Selecting one of the crystals that contain aluminium by its formation energy

We looked for a crystal with a formation energy of -3.4256 eV/atom, within 0.0300 eV/atom, among 10 crystals that contain aluminium. Each candidate was calculated in turn with LDA in CP2K. The table below lists the mean atomic mass of the candidates, which was known before the search began.

```
candidate      structure  mean atomic mass (u)
Al4As3P               Cm                 45.46
Al2Te2Se            R-3m                 77.63
AlSb                Pa-3                 74.37
AlAs         zinc blende                 50.95
Al3SbAsN            P3m1                 48.61
Al3Cu2Ag            P2/m                 52.65
Al8SbP7              R3m                 34.65
Al2InBN4            P3m1                 29.45
ZnAlGaSiAs4          I-4                 61.23
Al2GaF9            P-3m1                 24.56
```

For crystals that contain aluminium, earlier work had found that the formation energy tended to be higher when the mean atomic mass was higher. This served as a guide in choosing candidates.

A first calculation, for ZnAlGaSiAs4, gave a formation energy of -0.2901 eV/atom. The value lay above the target. The next candidate therefore had a lower mean atomic mass: Al2GaF9, with 24.56 u, which gave -3.4234 eV/atom. This result met the target of -3.4256 eV/atom within the tolerance, so the crystal sought had been identified after two runs.